Out of 9 crystals that contain magnesium, which has a band gap of 3.26 eV, within 0.10 eV? I computed candidates one after another with PBEsol in ABINIT 10.8.3. Geometries come from an earlier relaxation with PBE.

The table gives the mean atomic mass, known beforehand for all candidates.

| candidate | structure | mean atomic mass (u) |
|---|---|---|
| MgS | P6_3mc | 28 |
| MgSnO3 | R-3 | 38 |
| MgZrAl2O6 | R32 | 27 |
| MgSnPb4Se4S2 | P2/m | 113 |
| LuMg | CsCl type | 100 |
| SrMg2N2 | P-3m1 | 33 |
| MgS | wurtzite | 28 |
| Mg3P2O8 | P2_1/c | 20 |
| Mg2SeS | P3m1 | 40 |

For crystals that contain magnesium, previous calculations show mean atomic mass and band gap mostly moving in opposite directions: a higher mean atomic mass, a smaller band gap. The choice follows from that.

Starting with MgZrAl2O6: 3.70 eV. Above the target. A higher mean atomic mass is tried with MgSnO3 (38 u), which gives 2.50 eV. Linear estimate: the target sits at a mean atomic mass near 31 u. Of the remaining candidates, SrMg2N2 (33 u) is closest, giving 1.66 eV. The result of SrMg2N2 moved away from the target, so the mean atomic mass is only part of the picture. As the value fell short of the target, MgS (P6_3mc), whose mean atomic mass is lower at 28 u, was calculated next and gave 3.21 eV. That is the one, so no further candidates need to be checked.